Target: an elastic constant C44 of 81.4 GPa for NiAs (NiAs type), with a tolerance of 0.8 GPa. We vary the pressure and calculate each case with PBEsol in VASP 6.6.1. Only 0, 2, 4 and 8 GPa are possible settings for a run here.

Run one, at 0 GPa: 65.1 GPa. The first run used a setting at the end of the range. Its result was too low. Only settings on one side remain. The next run uses 2 GPa. It gives 69.2 GPa. A straight line through the last two runs reaches the target at about 8.0 GPa. The nearest available setting is 8 GPa, and it gives 81.5 GPa. This is close enough to 81.4 GPa, within the tolerance. The search ends after three runs.